The task is to find, among 10 crystals that contain zinc, a crystal with a density of 10.936 g/cm³, to within 0.200 g/cm³, calculating one candidate at a time with MACE-MPA-0 in MACE 0.3.16.

Each candidate's mean atomic mass is already available, as listed here:

```
candidate,structure,mean atomic mass (u)
Mg7ZnS8,P3m1,30.7
Zn2AgBiO4,Pmc2_1,64.0
Zn2Sb,P4/nmm,84.2
MgZn3Si4O12,C2,26.2
Mg2Zn3CdSe6,P3m1,69.2
ZnNi3,Cu3Au type,60.4
ZnCuN,half-Heusler,47.6
Zn4CdNiAu2,R-3m,103.3
MgZn2HgSe2S2,Ima2,72.2
Zn4SeS3,Cm,54.6
```

We lean on earlier results for crystals that contain zinc here, which show that those with a higher mean atomic mass mostly also have a higher density. Beginning with Mg2Zn3CdSe6, we get a density of 4.435 g/cm³. The value is too low. The next choice is therefore Zn4CdNiAu2, which has a higher mean atomic mass of 103.3 u, and its result is 10.985 g/cm³. With 10.985 g/cm³, Zn4CdNiAu2 meets the target of 10.936 g/cm³. The search took two runs.